For KScTi2O6 (Pmm2), we seek the pressure that yields a band gap of 3.008 eV to within 0.008 eV, by means of PBEsol calculations in GPAW 26.7.0. The settings considered here are limited to 0, 5, 10 and 15 GPa.

An initial run at 0 GPa yields 2.975 eV. The starting setting lay at the end of the available range and produced a value that was too low. Only settings on one side are thus admissible, and 5 GPa, tested next, gives 2.990 eV.

A linear estimate from the two latest runs gives approximately 11.0 GPa. Running at the nearest available setting, 10 GPa, yields 3.031 eV. Although the results for the adjacent settings 5 GPa and 10 GPa enclose the target of 3.008 eV, neither is sufficiently close. The search therefore ends without a match, the best result being 2.990 eV for 5 GPa. Interpolating linearly gives an estimate of roughly 7.2 GPa.